The transverse speed of sound of 12 crystals of three elements is to be calculated with PET-OMat-S in UPET, one candidate at a time, until one meets 2.03 km/s within 0.10 km/s.

For each candidate, the mean atomic mass is already available, as shown in the following table.

| candidate | mean atomic mass (u) |
|---|---|
| GeSn3C2 (Imm2) | 75 |
| Zn2HgTe3 (I-4m2) | 119 |
| FeCo2Ni2 (I4/mmm) | 58 |
| HfGe5Pb4 (I-4) | 137 |
| CoRu3Mo3 (R3m) | 93 |
| TiMoN2 (P312) | 43 |
| CaCuBi (half-Heusler) | 104 |
| Ti2NiSi6 (I4/mmm) | 36 |
| NaZnAs (P4/nmm) | 54 |
| Co2IrRu (C2/m) | 103 |
| ZrNiGe (half-Heusler) | 74 |
| Ti2GaFe3 (P6_3/mmc) | 55 |

The choice of candidates was guided by earlier results for crystals of three elements, in which a higher mean atomic mass mostly came with a lower transverse speed of sound. For the first candidate, Ti2NiSi6, the calculation gives 4.65 km/s. To bring the result down, we choose a crystal with a higher mean atomic mass, Zn2HgTe3 at 119 u, which gives 1.72 km/s. A linear estimate from the last two results places the target near a mean atomic mass of 110 u, so we take CaCuBi, the closest remaining candidate at 104 u, which yields 1.99 km/s. Its value matches the target of 2.03 km/s within the tolerance, so this crystal is the one the search was looking for.